The aim is to find, among 10 crystals of the Cu3Au type that contain copper, one with a bulk modulus of 127.65 GPa, within 3.00 GPa. Candidates are calculated one after the other with r2SCAN in VASP 6.6.1.

Each candidate has a volume per atom from earlier calculations. These are listed below.

| candidate | volume per atom (Å³) |
|---|---|
| NiCu3 | 11.2 |
| CuAg3 | 15.9 |
| Cu3Au | 13.1 |
| AlCu3 | 12.1 |
| MnCu3 | 12.5 |
| InCu3 | 13.9 |
| Cu3Pt | 12.5 |
| Al3Cu | 14.7 |
| Cu3Pd | 12.4 |
| Cu3Ag | 13.0 |

Previous results on crystals of the Cu3Au type that contain copper indicate that the bulk modulus is mostly lower when the volume per atom is larger. This trend directs the search. The first candidate is Al3Cu. Its bulk modulus comes out as 103.51 GPa. The value is too low. The candidate Cu3Au has a smaller volume per atom, 13.1 Å³, and its result is 163.40 GPa. Linear estimate from the last two results: a volume per atom of about 14.1 Å³. The closest remaining candidate is InCu3, at 13.9 Å³. Result: 129.74 GPa. With this result inside the tolerance, the crystal is identified and the search is complete after three runs.